## Finding a crystal with a required formation energy among crystals that contain zirconium

In this example we ask which of 8 crystals that contain zirconium has a formation energy of -1.000 eV/atom, within 0.090 eV/atom. The formation energy is calculated for one candidate at a time, using r2SCAN in VASP. We start from earlier calculations, which provide the mean nearest-neighbour distance of each candidate. The following table summarizes them.

```
candidate	structure	mean nearest-neighbour distance (Å)
ZrTiSn2O6	P4mm	2.024
Sr2ZrHfO6	P4mm	2.205
ZrPdSi	half-Heusler	2.631
Zr2Nb2CN3	R-3m	2.241
ZrTi6N7	C2/m	2.103
ZrSiO4	P2	1.709
Zr7HfN8	C2/m	2.268
ZrAgGe2	P4/nmm	2.760
```

Within crystals that contain zirconium, earlier results show that the formation energy is mostly higher when the mean nearest-neighbour distance is larger. This observation guides the choice that follows. For the first run we choose Sr2ZrHfO6, and obtain -3.657 eV/atom. The result lies below the target. We therefore turn to ZrAgGe2, which has a larger mean nearest-neighbour distance of 2.760 Å, and obtain -0.394 eV/atom. Assuming a straight line through the two most recent points, the target should correspond to a mean nearest-neighbour distance of about 2.657 Å. We therefore calculate ZrPdSi, whose mean nearest-neighbour distance of 2.631 Å is closest, and obtain -0.846 eV/atom. Because this is too high, the next run is for Zr7HfN8, a crystal with a smaller mean nearest-neighbour distance (2.268 Å). It yields -1.992 eV/atom. At this point the search has no crystal to propose. With -1.000 eV/atom as the goal, the results so far and the rule we followed indicate a mean nearest-neighbour distance between 2.268 Å and 2.631 Å for the wanted crystal. None of the remaining candidates has a value in that range. For reference, the closest result was that of ZrPdSi, at -0.846 eV/atom.